My question here is simple: what strain along the line at right angles to a shortest lattice vector under uniaxial stress brings the electron affinity of SnBiSbTe4 (single layer) to 4.414 eV, give or take 0.010 eV? To find out, I ran PBE calculations in GPAW 26.7.0. The settings available to me were limited to 0, +1, +2 and +3 %.

My first run, at 0 %, gives 4.360 eV. Because I had started at an extreme setting and fallen short, there was only one direction left to go. I moved to +2 % and obtained 4.484 eV.

The linear estimate from the last two runs is about +0.9 %. The nearest setting I can use is +1 %, which gives 4.418 eV. This falls within the tolerance, and I stopped there.